Runs at different values of the pressure were performed with MACE-MPA-0 in MACE in order to bring the mean nearest-neighbour distance of InCuSnO4 (Pmc2_1) to 2.1058 Å, within 0.0010 Å. The set of settings for which runs are possible is limited to 0, 2.5, 5, 7.5 and 10 GPa.

The initial run is performed at 2.5 GPa and gives 2.1125 Å.

Because pressure usually brings the atoms closer together, and the current value is too high, the search was moved to 7.5 GPa. There, 2.0993 Å was obtained.

The straight line through the two latest values crosses the target at roughly 5.0 GPa. Accordingly, 5 GPa is chosen as the nearest available setting, and 2.1056 Å is obtained.

The target value, 2.1058 Å, is thus reached within the tolerance, and the search was stopped.